Using GFN1-xTB in tblite 0.8.0, we work through 12 crystals that contain silicon, one at a time, in search of a minimum direct gap of 2.18 eV within 0.09 eV. For the structures, we rely on a prior relaxation with r2SCAN. We start from the known mean atomic mass of the candidates, listed below.

```
candidate	structure	mean atomic mass (u)
Si7GeC8	R3m	23
ZrSi7C8	P3m1	24
Si7SnC8	P3m1	26
Si3Ge2	Imm2	46
Si4SnC5	Imm2	29
Y3Si6N11	P4bm	29
Si13Ge	Cm	31
HfSi7C8	R3m	29
Si6SnC7	R3m	27
TiSi4C5	Imm2	22
SiC	P6_3mc	20
Si7PbC8	P3m1	31
```

For crystals that contain silicon, earlier results link a higher mean atomic mass to a mostly smaller minimum direct gap, and the search relies on this link.

The first candidate is Si3Ge2, and its minimum direct gap comes out as 0.22 eV. The result is too low. A lower mean atomic mass points to Si13Ge, with 31 u, and the calculation gives 0.59 eV. This is too low, so we turn to a crystal with a lower mean atomic mass: SiC, with 20 u, which gives 3.02 eV. The last two results, joined by a straight line, point to a mean atomic mass of about 24 u. Among the candidates left, ZrSi7C8 with 24 u is nearest, and its result is 0.98 eV. Drawing a straight line through the two latest results, we expect the target at a mean atomic mass of about 22 u. We take TiSi4C5, at 22 u the closest left, and obtain 1.00 eV. After five runs, the search ends without a match. The results so far and the rule that guides the search place the wanted crystal at a mean atomic mass between 20 u and 22 u, yet none of the untried candidates falls in this range. The closest result is that of SiC, at 3.02 eV.